The question addressed here is what biaxial strain in the (001) plane gives WMoSi3Ge (P4mm) a strain normal to the plane of 0.4 %, to within 0.1 %. Each step is a calculation with r2SCAN, carried out in VASP. The available settings are limited to -2, -1, +1 and +2 %.

The search begins at +2 %, which yields -0.7 %. It is known that a crystal that is stretched in a plane usually gets thinner across it. As the value at this point was too low, -1 % was chosen next and returned 0.4 %. The value is accepted, being within the tolerance, and the search ends.